Finding the share of Hf replaced by Zr at which HfO2 (P4_2/nmc) reaches a target band gap

I ask at which share of Hf replaced by Zr the band gap of HfO2 (P4_2/nmc) reaches 5.67 eV, within 0.02 eV, and answer this with sX-LDA calculations in VASP. The geometries come from an earlier relaxation with r2SCAN, not from the method used for the properties. Only the settings 0, 25, 50, 75 and 100 % could be computed, so the answer has to be chosen from among them.

The initial run at 25 % gives a value of 5.84 eV.

This is too high, and a single run does not show which direction to take, so I run a second calculation at 0 %. It gives 5.95 eV.

A straight line through the last two runs reaches the target at about 64 %. The nearest available setting is 75 %, which gives 5.66 eV.

The result agrees with 5.67 eV within the tolerance, which concluded the search. In total I made three runs.